For PdTe2 (CdI2 type), we want the strain along [11-20] under uniaxial stress at which its mean nearest-neighbour distance equals 2.704 Å within 0.001 Å. Runs with r2SCAN in the unnamed plane-wave code settle this. Only the settings -4.5, -3, -1.5 and 0 % were available for the calculations.

At 0 %, the first calculation gives 2.719 Å. The value so far is too high. Since stretching a crystal usually moves its atoms apart, the next setting should lie on the side that corrects this, so we try -1.5 %, which gives 2.715 Å. The straight line through the last two points meets the target at roughly -5.6 %. At -4.5 %, the closest available setting, the result is 2.704 Å. With this result inside the tolerance, we can stop the search.